## The Debye temperature of crystals that contain barium: a screening for a specified value

Calculations with PET-OMAD-S in UPET are used to find which of 10 crystals that contain barium has a Debye temperature of 316.88 K to within 7.00 K, treating one candidate at a time. For each candidate, the volume per atom has already been calculated. The values are as follows.

| candidate | volume per atom (Å³) |
|---|---|
| BaZrO3 (cubic perovskite) | 14.6 |
| BaAl2Ga2 (Fmmm) | 22.4 |
| Ba2CuIO2 (R-3m) | 27.1 |
| Ba3Se2S (Immm) | 34.2 |
| BaPb3Se4 (Pm-3m) | 30.3 |
| Ba2AlGaSi2H2 (Cm) | 20.2 |
| BaZnAsF (P4/nmm) | 20.8 |
| BaO2 (I4/mmm) | 16.2 |
| Ba3CdO4 (Pm-3m) | 19.2 |
| Ba3Zn2Cd (P-3m1) | 33.3 |

Earlier results show a trend for crystals that contain barium: those with a larger volume per atom mostly have a lower Debye temperature. Candidates are chosen with this in mind.

1. For BaPb3Se4, the first candidate, the result is 180.52 K.
2. Since the value falls short of the target, the next candidate should have a smaller volume per atom. The calculation for BaZnAsF, whose volume per atom is 20.8 Å³, gives 264.58 K.
3. A straight line through the last two results puts the target at a volume per atom of about 14.9 Å³. Of the remaining candidates, BaZrO3 comes closest (14.6 Å³), and it gives 519.00 K.
4. The straight line defined by the two most recent results reaches the target at a volume per atom near 19.5 Å³. Accordingly, Ba3CdO4 is calculated next, its volume per atom of 19.2 Å³ being the closest among those left. The result is 316.13 K.

With this result inside the tolerance, the search identifies this crystal as the one sought.